The task is to find the biaxial strain in the (0001) plane that brings the volume per atom of Zr3Te2S (R32) to 22.300 Å³, within 0.030 Å³. Each run is a PBE calculation in GPAW. Runs are available only at -0.8, 0, +0.8 and +1.6 %.

We begin at −0.8 %. The result is 21.869 Å³.

At this point the value is too low. A known fact helps here: stretching a crystal usually gives it more volume. It points the search toward 0 %. The value for 0 % is 22.081 Å³.

Draw a straight line through the last two results. It meets the target near +0.83 %. We run the nearest setting, +0.8 %, and get 22.294 Å³.

That result is close enough to the target of 22.300 Å³. The search stops here.